### Using the shear strain ε_xy to reach a target energy above the undeformed crystal for GaN (zinc blende)

The task: find the shear strain ε_xy at which GaN (zinc blende) has an energy above the undeformed crystal of 4.4 meV/atom, give or take 0.4 meV/atom. Calculations with PBE, run in the unnamed code, will answer it. Keep in mind that runs can only be done at the following settings: +0.29, +0.57, +0.86, +1.14, +1.43, +1.71 and +2 %.

To begin, a run at +0.57 % yields 0.7 meV/atom. So far the value is too low. Since the energy rises as the crystal is deformed further, the next setting should lie on the side this points to, so we try +0.86 %. It gives 1.6 meV/atom. Since the last step helped but did not go far enough, we continue to +1.14 %, which yields 2.8 meV/atom. Right direction, not far enough. So the next setting is +1.43 %, and the result is 4.4 meV/atom. Since this lies within the tolerance, no further runs are needed.